This section determines, by calculation with HSE06@PBE in GPAW, the biaxial strain in the (001) plane that gives KNaTa2O6 (Amm2) a minimum direct gap of 4.08 eV to within 0.01 eV. The geometries on which these values rest were obtained by relaxation with PBEsol. At settings other than 0, +1.5, +3 and +4.5 %, no runs could be done.

Starting at 0 %, one obtains 4.20 eV. At the outermost setting the first result exceeds the target. The remaining candidates all lie on one side of it, so +1.5 % follows, with the result 4.14 eV. A linear estimate from the last two results places the target near +3.0 %. The run is made at +3 %, the closest available setting, and yields 4.08 eV. With this value the tolerance is met, and the search is complete.